At which biaxial strain in the (001) plane does the volume per atom of Sr2MnS4 (I4/mmm) come to 22.72 Å³, within 0.05 Å³? We answer this with PBEsol calculations in VASP 6.6.1. The workflow supports runs at 0, +1.2, +2.4 and +3.6 % and at no other settings.

The starting point is 0 %, with a result of 21.70 Å³. With the value too low at this point, the physics helps: stretching a crystal usually gives it more volume. Following that, the next setting is +1.2 %, which gave 22.05 Å³. A linear estimate based on the last two runs gives about +3.5 %. The closest available choice is +3.6 %, which yields 22.72 Å³. That falls within the tolerance, which finishes the search after three runs.